Which of 9 crystals that contain lanthanum has a volume per atom of 19.4 Å³, within 0.5 Å³? To answer this, the candidates are calculated one at a time with LDA in Quantum ESPRESSO.

The candidates and their known values of mean atomic mass are shown below.

```
candidate           mean atomic mass (u)
KLaS2 (R-3m)                       60.53
La4Te3S (Pm-3m)                   121.31
LaSiO (R-3m)                       61.00
La4SbAs3 (Pm-3m)                  112.77
LaTiSi2 (Pmn2_1)                   60.74
RbLaS2 (R-3m)                      72.12
CsLaS2 (R-3m)                      83.98
LaPd2As2 (I4/mmm)                 100.32
La2MnAlO6 (P4/mmm)                 45.57
```

The choice is guided by earlier results. For crystals that contain lanthanum, those with a higher mean atomic mass mostly show a larger volume per atom. The search starts with La4Te3S. It gives 30.2 Å³. This is too high. So the next candidate should have a lower mean atomic mass. It is CsLaS2, with a mean atomic mass of 83.98 u. It gives 30.5 Å³. The value for CsLaS2 does not follow the rule of thumb. It moved away from the target. Other factors besides the mean atomic mass matter. The search continues. A lower mean atomic mass is needed, and La2MnAlO6 (45.57 u) is calculated next, returning 10.6 Å³. A linear estimate from the last two results places the target near a mean atomic mass of 62.56 u. The closest remaining candidate is LaSiO (61.00 u). It gives 19.3 Å³. This crystal is the one sought. The search took four runs.